At which shear strain between [100] and [010] does the mean nearest-neighbour distance of CuAuPd (P2/m) reach 2.659 Å, within 0.001 Å? Calculations with MACE-MPA-0 in MACE answer this question. Calculations can only be run at 0, +1.2, +2.4 and +3.6 %.

At +3.6 %, the first run gives 2.642 Å.

A value that is too low, from a first run at an extreme setting, leaves settings on one side only. Next in line was +2.4 %, which gave 2.649 Å.

Drawing a straight line through the last two results puts the target near +0.7 %, so the next run is at +1.2 %. It gives 2.655 Å.

A straight line through the last two runs reaches the target at about +0.4 %. The nearest available setting is 0 %, which gives 2.659 Å.

Since the result falls within the tolerance of the target, the search ends.